Using LDA in SIESTA 5.4.2, we search for the biaxial strain in the (11-20) plane that gives NaMoO2 (R-3m) a Fermi velocity of 6.29 ×10⁵ m/s, within a tolerance of 0.01 ×10⁵ m/s. Before these calculations, the crystal structures were relaxed with a different method, PBEsol. Keep in mind that the runs are limited to -0.75, 0, +0.75 and +1.5 %.

A first run at 0 % comes out at 6.34 ×10⁵ m/s. This lies above the target. To see which way the value moves, we run at -0.75 % as well and get 6.37 ×10⁵ m/s.

A straight line through the last two runs reaches the target at about +1.25 %. The nearest available setting is +1.5 %, and it gives 6.20 ×10⁵ m/s. Since 0 % and +1.5 % bracket the target, the next run is at +0.75 %, between them, and gives 6.29 ×10⁵ m/s. This is within the tolerance, and no further runs are needed.